We look for a lattice parameter c of 8.991 Å, within 0.100 Å, among 10 crystals of space group Fmm2. Each candidate is calculated separately. The method is BEEF-vdW, the program VASP. The mean atomic mass is already known for every candidate. The table lists it.

\begin{tabular}{lr}
\hline
candidate & mean atomic mass (u) \\
\hline
TiZnCu2Se2S2 & 57.80 \\
ZnCu2SnSe2S2 & 66.66 \\
Pb2SeS3 & 98.26 \\
ZrTa3Si2 & 115.04 \\
ZnCu2PbSe2S2 & 77.72 \\
HfTa3Si2 & 129.58 \\
AlCu2Sn3 & 85.03 \\
Pb2Se3S & 113.90 \\
TiTa3Si2 & 107.81 \\
Ta3NbSi2 & 115.32 \\
\hline
\end{tabular}

Among crystals of space group Fmm2, a higher mean atomic mass mostly goes with a smaller lattice parameter c. Earlier results show this. It guides our choice.

We start with TiTa3Si2. The result is 8.713 Å.

This is too low. So we pick a crystal with a lower mean atomic mass: Pb2SeS3, with 98.26 u. It gives 8.935 Å.

This crystal meets the target of 8.991 Å. The search ends after two runs.